### Selecting among crystals that contain titanium by formation energy

Among 13 crystals that contain titanium, we searched for one with a formation energy of -0.5438 eV/atom, within 0.1000 eV/atom, calculating the formation energy with PBE in VASP for one candidate at a time.

Earlier calculations had provided the mean nearest-neighbour distance for every candidate, as summarised in the following table.

```
candidate,structure,mean nearest-neighbour distance (Å)
Ti3Al8,C2/m,2.7310
HfTiN2,P3m1,2.1901
Ba2HfTiSe6,Pmm2,2.7319
ZrTi3O8,C222,1.9560
LaTiRuSnO6,F-43m,2.1264
TiAlRu,I4mm,2.6251
CaHfTiPbO6,P-42c,2.1140
Ti3AlN4,Pm-3m,2.1105
TiGaNiCu,P4mm,2.5726
Hf3TiO8,Amm2,2.0025
Ti7TaSiC3,Cm,2.1389
Ti4ZnSiC2,P-6m2,2.2785
TiSiN2O,P2_1,1.7223
```

Earlier results for crystals that contain titanium showed that those with a larger mean nearest-neighbour distance mostly had a higher formation energy. This trend guided the choice of candidates.

1. The search started with CaHfTiPbO6 and obtained -2.8275 eV/atom.
2. Since the value fell short of the target, the next candidate was chosen with a larger mean nearest-neighbour distance. The calculation for Ti3Al8 (2.7310 Å) yielded -0.3489 eV/atom.
3. The value lay above the target, and the search moved to a smaller mean nearest-neighbour distance. The candidate TiAlRu, with a mean nearest-neighbour distance of 2.6251 Å, gave -0.5870 eV/atom.

This crystal was therefore identified as the one sought, and the search ended after three runs.